The question is which of 10 crystals of space group P2/m has a minimum optical phonon frequency of 51.44 cm⁻¹, within 0.90 cm⁻¹. The minimum optical phonon frequency was calculated for one candidate at a time, with LDA in CP2K.

The table below gives the volume per atom of the candidates, taken from earlier calculations.

```
candidate,volume per atom (Å³)
Si3Ge,20.1
ZrSnSe2S2,23.0
ScAgI4,32.8
Bi4Te4SeS,30.7
TiSnSe4,22.7
Sb4Te4SeS,29.0
BiSbTeSe2,28.3
As4Te4SeS,25.0
MoSnTe4,27.8
TiSnSe2S2,21.1
```

The choice of the next candidate is guided by earlier results for crystals of space group P2/m, in which a larger volume per atom mostly coincided with a lower minimum optical phonon frequency. For the first candidate, Sb4Te4SeS, the minimum optical phonon frequency comes out as 48.48 cm⁻¹. Too low, so BiSbTeSe2 was next, as its volume per atom of 28.3 Å³ is smaller. The result was 37.15 cm⁻¹. This result for BiSbTeSe2 runs against the expected trend, so the volume per atom cannot be relied on entirely. Since the result is below the target, I chose a crystal with a smaller volume per atom, namely As4Te4SeS (25.0 Å³), which gave 54.18 cm⁻¹. Since the result is above the target, I chose a crystal with a larger volume per atom, namely MoSnTe4 (27.8 Å³), which gave 51.02 cm⁻¹. This crystal is therefore the one that was sought.